Which biaxial strain in the (0001) plane gives BiOF (R-3m) the mean nearest-neighbour distance we want?

Using SevenNet-l3i5 in SevenNet 0.13.0, we search for the biaxial strain in the (0001) plane at which the mean nearest-neighbour distance of BiOF (R-3m) equals 2.3770 Å within 0.0020 Å. Keep in mind that runs exist for -3.6, -2.4, -1.2 and 0 % only.

Starting at 0 %, we obtain 2.3463 Å.

With -1.2 %, the next run gives 2.3551 Å. This is the only direction left, because the first run used the last setting at one end of the range and its value was too low.

The linear estimate from the last two runs is about -4.2 %. Of the available settings, -3.6 % is nearest. It gives 2.3774 Å.

That is close enough to the target of 2.3770 Å, and we stop after three runs.

Here are all of these runs together, in the order we carried them out.

```
strain (%)  mean nearest-neighbour distance (Å)
0                                        2.3463
-1.2                                     2.3551
-3.6                                     2.3774
```